Biaxial strain in the (111) plane and the density of states near the Fermi level of MnCo (CsCl type)

At which biaxial strain in the (111) plane does the density of states near the Fermi level of MnCo (CsCl type) reach 0.72 states/eV per atom, within 0.01 states/eV per atom? Calculations with SCAN in VASP answer this. The calculations can be done at -3, -1.5, 0, +1.5 and +3 % only.

We start at 0 %. The result is 0.78 states/eV per atom.

This lies above the target. To learn which way to go, a second run follows at −3 %. It yields 0.72 states/eV per atom. This is within the tolerance, and the search ends.